The task is to find, among 12 crystals that contain bismuth, a crystal whose elastic constant C44 is 48 GPa to within 2 GPa. I run MACE-MPA-0 calculations in MACE 0.3.16 for one candidate after another. From earlier calculations I already know the formation energy of each candidate:

```
candidate      structure  formation energy (eV/atom)
Bi2SeO2           I4/mmm                       -1.10
Rh2Bi       antifluorite                        0.11
AlGa5BiAs5          P3m1                       -0.29
CuGeBiSe             R3m                       -0.05
CuAgBi2O4          P-6m2                       -0.95
ScAlBi2O6          P-6m2                       -2.28
K2TaBiO6          P4/mmm                       -2.00
MnPtBi          P4_2/mmc                       -0.06
ZrZn4Bi2P2        P4/mmm                       -0.10
NiBi4             P4/nbm                        0.02
NaTa2BiO6          Fm-3m                       -2.33
LiAgBi2O6             R3                       -1.03
```

Among crystals that contain bismuth, a higher formation energy mostly goes with a lower elastic constant C44, as earlier results show. This tells me which candidate to try.

I begin the search with AlGa5BiAs5 and obtain an elastic constant C44 of 22 GPa. That is too low, so I turn to a crystal with a lower formation energy: Bi2SeO2, whose formation energy is -1.10 eV/atom. It gives 4 GPa. I expected Bi2SeO2 to come closer, but its result moved away from the target. The formation energy is clearly not all that counts, so I continue. To bring the value up, I go to a crystal with a lower formation energy: NaTa2BiO6 (-2.33 eV/atom). It gives 49 GPa. That matches the target of 48 GPa, and I stop after three runs.